## The minimum direct gap of ZnTe (wurtzite) as a function of pressure

The question for ZnTe (wurtzite) is at which pressure its minimum direct gap reaches 1.60 eV, within 0.02 eV. We answer it with PBEsol calculations in VASP. It is worth keeping in mind that the runs are limited to a fixed set of settings, namely 0, 1.5, 3 and 4.5 GPa.

A first calculation at 0 GPa yields 1.27 eV. Since the first run, made at the end of the range, gave a value that was too low, every setting that could raise it lies on the same side. We take 1.5 GPa next and find 1.40 eV. Drawing a straight line through the last two results, we expect the target near 3.8 GPa. We run the closest available setting, 4.5 GPa, and obtain 1.61 eV. Since this lies within the tolerance, no further runs are needed. In total the search took three runs.

The table below lists every run described above, in the order in which it was made.

```
pressure (GPa)	minimum direct gap (eV)
0	1.27
1.5	1.40
4.5	1.61
```